**How pressure controls the density of CoB (Pnma)**

The task: find the pressure at which the density of CoB (Pnma) comes to 7.83 g/cm³, within 0.02 g/cm³. The runs use r2SCAN in GPAW. For this search, the available settings are 0, 5, 10 and 20 GPa. Values in between cannot be calculated.

The search begins at 0 GPa, with a result of 7.61 g/cm³.
We know that pressure raises the density. The current value is too low. This points to 5 GPa as the next setting. The result is 7.72 g/cm³.
By a straight line through the last two points, the target lies at about 10.0 GPa. The run at 10 GPa, the nearest setting, gives 7.83 g/cm³.
It meets the tolerance. In total the search took three runs.